### Al3Ni (R-3m): finding the biaxial strain in the (0001) plane that gives a wanted volume per atom

The aim here is to find the biaxial strain in the (0001) plane at which Al3Ni (R-3m) has a volume per atom of 14.428 Å³, to within 0.030 Å³. The runs were done with PBEsol in Quantum ESPRESSO. Bear in mind that we can only look at -1.5, -0.75, 0, +0.75 and +1.5 %, since those are the settings for which runs can be done here.

Starting from +0.75 %, the first result is 14.280 Å³.

The value so far is too low. Since stretching a crystal usually gives it more volume, the next setting to try is +1.5 %, which gives 14.410 Å³. The search is finished: the result lies within the tolerance, reached in two runs.